**Crystals that contain cobalt screened for a given mean nearest-neighbour distance**

Sought is a crystal among 8 crystals that contain cobalt whose mean nearest-neighbour distance is 2.600 Å (within 0.008 Å). Candidates are calculated one after the other with PBEsol, using VASP.

The candidates are listed with their known mean atomic mass.

```
candidate    structure  mean atomic mass (u)
TaCoSi2           Pmmm                 74.01
LaCo2As2        I4/mmm                 81.32
Al2CoCu         Pmc2_1                 44.11
CoNi3Si8          C2/m                 38.31
CoSe         NiAs type                 68.95
CoNiMo2           Pmmm                 77.38
Al2CoNi           P2/m                 42.90
Zr4Co4Bi3Sb      P-43m                112.44
```

Among crystals that contain cobalt, a higher mean atomic mass has mostly been found together with a larger mean nearest-neighbour distance in earlier results. The choice of the next candidate was guided by this.

For CoSe, the first candidate, a mean nearest-neighbour distance of 2.415 Å is calculated. With the result below the target, Zr4Co4Bi3Sb is calculated next, as its mean atomic mass of 112.44 u is higher. This yields 2.634 Å. The result is above the target. LaCo2As2, whose mean atomic mass is lower (81.32 u), is calculated next, and 2.491 Å is obtained. Search outcome: no match. According to the guiding rule and the values computed so far, the wanted crystal should have a mean atomic mass in the range 81.32 u to 112.44 u. No candidate left untested falls within this range. The closest value, 2.634 Å, was given by Zr4Co4Bi3Sb.